**Identifying a crystal with a given band gap among crystals with the wurtzite structure**

Using PBE0 in VASP 6.6.1, we calculated the band gap for one candidate at a time in order to find which of 9 crystals with the wurtzite structure reaches 0.82 eV within 0.10 eV. All calculations were carried out on structures relaxed beforehand with PBE.

The following table gives the known mean atomic mass of each candidate.

| candidate | mean atomic mass (u) |
|---|---|
| HgTe | 164 |
| ZnS | 49 |
| AlP | 29 |
| InSb | 118 |
| SiC | 20 |
| GeC | 42 |
| BeO | 13 |
| InAs | 95 |
| GaN | 42 |

The selection relied on a trend seen in earlier results for crystals with the wurtzite structure, in which a higher mean atomic mass usually accompanies a smaller band gap.

For the first candidate, InSb, the calculation gave 0.66 eV.

Since the value was too low, InAs was calculated next, its mean atomic mass of 95 u being lower. The result was 0.77 eV.

This crystal thus satisfies the target of 0.82 eV and concludes the search.